A crystal with a set mean nearest-neighbour distance among crystals of three elements

Among 11 crystals of three elements, one with a mean nearest-neighbour distance of 2.1735 Å, within 0.0300 Å, is sought. Each candidate gets a separate PBE calculation in VASP.

Known mean atomic masses of the candidates:

| candidate | structure | mean atomic mass (u) |
|---|---|---|
| Sr2Cd5Cu5 | P-6m2 | 87.92 |
| NdHS | P4/nmm | 59.10 |
| RbNa3O2 | P6/mmm | 31.07 |
| Li6AlIn5 | P3m1 | 53.56 |
| CrNi6Mo | P2_1/m | 62.51 |
| SiGeO4 | F-43m | 27.45 |
| HfNbN | P4/nmm | 95.13 |
| FeNiB2 | I-4m2 | 34.04 |
| Mn6CuPt5 | Pmmm | 114.05 |
| LaAlO3 | C2/m | 42.78 |
| Ti3WC4 | Pm-3m | 46.94 |

The choice draws on earlier results for crystals of three elements: there, a higher mean atomic mass usually comes with a larger mean nearest-neighbour distance. The search starts with NdHS, which gives 2.5474 Å. This is too high, so the next candidate has a lower mean atomic mass: FeNiB2, at 34.04 u. It gives 1.9570 Å. A linear estimate gives a mean atomic mass of about 43.23 u for the target. Among those left, LaAlO3 with 42.78 u is closest, and its value is 1.9934 Å. The value falls short of the target, which points to a higher mean atomic mass. Li6AlIn5, with 53.56 u, gives 2.8833 Å. The last two results, joined by a straight line, place the target at a mean atomic mass of about 44.96 u. Ti3WC4, at 46.94 u, is nearest and gives 2.1673 Å. This crystal fits the target, and no further candidates are needed.